### A screen of crystals that contain samarium for a desired maximum atomic spin moment

Among 11 crystals that contain samarium, the search is for a crystal with a maximum atomic spin moment of 5.32 μB, within 0.02 μB, and the candidates are taken one by one and calculated with PBEsol using VASP. As a starting point, the table below collects the mean nearest-neighbour distance of each candidate, as obtained in earlier calculations.

<table>
<tr><th>candidate</th><th>structure</th><th>mean nearest-neighbour distance (Å)</th></tr>
<tr><td>SmCdPd</td><td>P-62m</td><td>2.89</td></tr>
<tr><td>SmAuSn</td><td>P6_3mc</td><td>2.90</td></tr>
<tr><td>RbSmS2</td><td>R-3m</td><td>2.92</td></tr>
<tr><td>SmRu3Si2</td><td>P6/mmm</td><td>2.54</td></tr>
<tr><td>LaSm</td><td>R-3m</td><td>3.61</td></tr>
<tr><td>SmCd</td><td>CsCl type</td><td>3.30</td></tr>
<tr><td>SmInRh2Bi</td><td>I4mm</td><td>2.76</td></tr>
<tr><td>SmFe2Pb2</td><td>I4/mmm</td><td>2.77</td></tr>
<tr><td>LaSmCu2Rh2</td><td>Imm2</td><td>2.69</td></tr>
<tr><td>Sm2O3</td><td>P-3m1</td><td>2.32</td></tr>
<tr><td>SmB3O6</td><td>C2/c</td><td>1.48</td></tr>
</table>

The choice of candidates is guided by earlier results for crystals that contain samarium, in which the maximum atomic spin moment is mostly larger where the mean nearest-neighbour distance is larger. The search opens with LaSm, for which the maximum atomic spin moment comes to 5.61 μB. Since this is too high, a crystal with a smaller mean nearest-neighbour distance is taken next: SmFe2Pb2, with a mean nearest-neighbour distance of 2.77 Å, which gives 5.47 μB. With the value too high, the next choice is Sm2O3, which has a smaller mean nearest-neighbour distance of 2.32 Å and gives 5.02 μB. The last two results, joined by a straight line, point to a mean nearest-neighbour distance of about 2.62 Å. The search therefore continues with LaSmCu2Rh2, whose mean nearest-neighbour distance of 2.69 Å is the closest among those left, and obtains 5.41 μB. A linear estimate based on the last two results suggests a mean nearest-neighbour distance of about 2.60 Å. Of the remaining crystals, SmRu3Si2 (2.54 Å) lies nearest to this, and its result is 5.28 μB. Across the five runs carried out, no crystal met the requirement. The guiding rule and the values already obtained indicate that the desired mean nearest-neighbour distance should lie between 2.54 Å and 2.69 Å, and because none of the untried candidates falls inside these bounds, the search was brought to an end. The nearest value was found for SmRu3Si2, namely 5.28 μB.